Finding the pressure that gives HfO2 (P4_2/nmc) a chosen elastic constant C11

Which pressure gives HfO2 (P4_2/nmc) an elastic constant C11 of 447.9 GPa? The tolerance is 2.0 GPa. Runs with PBEsol in VASP settle this. The permitted settings are 0, 2.5, 5 and 7.5 GPa. Runs at other settings are not possible.

A first calculation at 0 GPa yields 402.3 GPa. The opening run used the extreme setting at one end. Its value lay below the target. The remaining candidates all lie on one side of it. Of these, 2.5 GPa comes next. It yields 418.5 GPa. The last two runs define a straight line. It meets the target at about 7.0 GPa. At 7.5 GPa, the nearest setting, the value is 449.1 GPa. This value counts as a match for the target of 447.9 GPa. The search ends here.